Finding the volume per atom at which KBr (CsCl type) reaches a target pressure

Calculations with revPBE in the unnamed code determine at which volume per atom the pressure of KBr (CsCl type) reaches 2.8 GPa within 0.2 GPa. The accessible settings are limited to 29.75, 30.576, 32.229, 33.882, 34.708 and 36.361 Å³.

We start at 32.229 Å³, which gives 1.7 GPa. The value so far is too low. Since a smaller volume means a higher pressure, the next setting is 30.576 Å³, which gives 2.9 GPa. This is within tolerance of the target, and the search ends. By interpolation, the value would be exactly 2.8 GPa at about 30.714 Å³.